Adjusting the thickness of a film with (001) faces to obtain the required ionisation energy in SiO2 (rutile)

The aim is to find the thickness of a film with (001) faces at which the ionisation energy of SiO2 (rutile) reaches 6.840 eV, to within 0.020 eV. This is answered with PBEsol calculations in VASP. Calculations can be run only at the following settings: 4, 6.7, 9.4 and 12.1 Å.

The first run, at 12.1 Å, gives 6.630 eV. Next is 6.7 Å, which gives 6.836 eV. It was chosen because the first run, at an extreme of the range, gave a value below the target, so only one side of the range was left to search. This falls within tolerance, so the search is complete after two runs.